Adjusting the thickness of a film with (110) faces to reach a target surface energy in BSi2As (I-42d)

For BSi2As (I-42d), the aim was to find the thickness of a film with (110) faces at which the surface energy reaches 1.556 J/m², to within 0.004 J/m². The calculations were made with PET-MAD-S 1.6 in UPET 0.3.1. Only the settings 3.6, 5.4, 7.2 and 9 Å can be run, and no values in between.

The first run, at 9 Å, gave 1.568 J/m². With the extreme setting of the first run giving too high a result, every remaining candidate lay on a single side of it. Of these, 5.4 Å was tried next, and the calculation returned 1.507 J/m².

As the runs at 5.4 Å and 9 Å lie on either side of the target, the next run was at 7.2 Å, between them, giving 1.557 J/m². With this result the target is met within the tolerance, after three runs.